Target: a volume per atom of 26.97 Å³ for Al (diamond), within 0.09 Å³. The setting to vary is the pressure. All runs use PBEsol in the unnamed plane-wave code. The search is limited to -2, -1, 0, 0.3, 1.5, 3, 5, 7.5 and 10 GPa. Runs cannot be made at any other setting.

A first calculation at 7.5 GPa gives 23.38 Å³.

So far the result is too low. Since pressure lowers the volume per atom, the search moves to 0.3 GPa. That run gives 26.74 Å³.

The last two runs define a straight line. It meets the target near −0.19 GPa. The run is made at 0 GPa, the nearest setting, and gives 26.97 Å³.

The target is met. The search ends here, after three runs.